For RbTiCuN2 (P-4m2), the strain along [001] under uniaxial stress is changed until the volume per atom is 16.398 Å³, within 0.020 Å³. All runs are done with PET-OMAD-S in UPET. Only the values -0.75, 0, +0.75 and +1.5 % can be sampled in the calculations.

The first run, at +1.5 %, gives 16.458 Å³.

The value is too high at this point. We moved to +0.75 %, since stretching a crystal usually gives it more volume. The new value is 16.358 Å³. None of the available settings fits. The target of 16.398 Å³ lies between the results of the neighbouring settings +0.75 % and +1.5 %. Neither is close enough. The best is +0.75 %, which gives 16.358 Å³. By a straight line, the target would be reached at about +1.05 %.